**Matching a required Young's modulus within crystals of space group Cmmm**

Which of 14 crystals of space group Cmmm has a Young's modulus of 44.8 GPa, within 7.0 GPa? We calculate the Young's modulus one candidate at a time with SevenNet-0 in SevenNet 0.13.0. The table lists the volume per atom for every candidate, taken from previous calculations.

| candidate | volume per atom (Å³) |
|---|---|
| TaSO | 15.4 |
| Fe7CoPt8 | 13.9 |
| FeNiF4 | 12.1 |
| Na2PrTe2F | 32.0 |
| Na2YSe2F | 24.3 |
| Sc2GaInN4 | 11.5 |
| MgZnO2 | 12.9 |
| Nb2VW3 | 16.4 |
| GePbO4 | 12.1 |
| Fe2CoNi2Pt3 | 12.9 |
| CrWSi4 | 12.8 |
| Na2YTe2F | 29.3 |
| CoNiRu2Si4 | 12.0 |
| Na2YS2F | 21.9 |

Among crystals of space group Cmmm, previous calculations indicate that those with a larger volume per atom tend to have a lower Young's modulus. The search uses this trend.

1. Starting with CoNiRu2Si4, we obtain a Young's modulus of 87.4 GPa.
2. The value is too high. Next comes TaSO, with a larger volume per atom of 15.4 Å³, giving 143.2 GPa.
3. TaSO departs from the rule of thumb, as its result lies further from the target. Factors beyond volume per atom play a role. Since the value lies above the target, we choose Na2YSe2F, a crystal with a larger volume per atom (24.3 Å³). It returns 61.3 GPa.
4. To lower the result, the search moves to a larger volume per atom with Na2YTe2F (29.3 Å³), which gives 40.6 GPa.

The search concludes with this crystal, which matches the target.